### Screening crystals that contain cadmium by density

Here we search among 11 crystals that contain cadmium for one with a density of 5.81 g/cm³, within 0.10 g/cm³. Each candidate is calculated in turn with PET-OMAD-S in UPET. The mean atomic mass of each candidate is already known and is listed below.

| candidate | mean atomic mass (u) |
|---|---|
| Mg5Cd3S8 (P222) | 44.70 |
| CdPbTe2 (P-4m2) | 143.70 |
| CaLi10Cd (P6/mmm) | 18.49 |
| Cd3GeS4 (R3m) | 67.26 |
| MgCdTeS (P3m1) | 74.09 |
| Zn5CdTe6 (P31m) | 100.41 |
| CaZnCd (Ima2) | 72.62 |
| LaCd (CsCl type) | 125.66 |
| SrCdO2 (P4/mmm) | 58.01 |
| Cd2SeS (P-4m2) | 83.96 |
| BaCdSb2 (I4/mmm) | 123.31 |

Earlier results for crystals that contain cadmium show that those with a higher mean atomic mass mostly have a higher density, and we use this to guide the choice. The first candidate is BaCdSb2, and its density comes out as 6.67 g/cm³. Too high, so we move to a lower mean atomic mass and try Zn5CdTe6 (100.41 u). Its result is 5.75 g/cm³. Its value matches the target of 5.81 g/cm³ within the tolerance, so this is the crystal the search was meant to find.